This section follows a search for the strain along [100] under uniaxial stress that gives BaCrSb2 (I4/mmm) a volume per atom of 30.30 Å³, within 0.02 Å³, the volume per atom being calculated with PBE in VASP 6.6.1. Only the settings -1.2, 0, +1.2 and +2.4 % are open to calculation, which means that the value in question has to be located within this fixed set.

The search opens with a run at 0 %, which gives 30.25 Å³. It is known that stretching a crystal usually gives it more volume. With the current value too low, this fixes the side on which the search must continue, and the run with +2.4 % returned 30.49 Å³. The target is now bounded by the results at 0 % and +2.4 %. A run at +1.2 %, which lies between the two, gives 30.37 Å³. No available setting gives a result within the tolerance. The target 30.30 Å³ falls between the results for the neighbouring settings 0 % and +1.2 %, yet both remain too far from it. Of these, 0 % comes closest, at 30.25 Å³. Interpolating linearly between them, the target would be reached near +0.5 %.

The runs described above are collected in the following table in the order in which they were carried out.

| strain (%) | volume per atom (Å³) |
|---|---|
| 0 | 30.25 |
| 2.4 | 30.49 |
| 1.2 | 30.37 |